For Si3Ge (R3m), we vary the strain along [0001] under uniaxial stress until the transverse strain matches −0.242 % to within 0.050 %, calculated with Tersoff in LAMMPS. Runs can be carried out only at -2.4, -1.2, +1.2 and +2.4 %, with no intermediate settings.

The search begins at +2.4 %, with a result of −0.459 %.

The value obtained so far is too low. It is known that a crystal that is stretched in one direction usually shrinks across it, so the search moves to −1.2 % and obtains 0.241 %.

Linear estimation from the two latest runs gives about +1.3 %. The nearest available setting is +1.2 %, which returns −0.234 %.

The search is complete after three runs, since this value matches the target within the tolerance.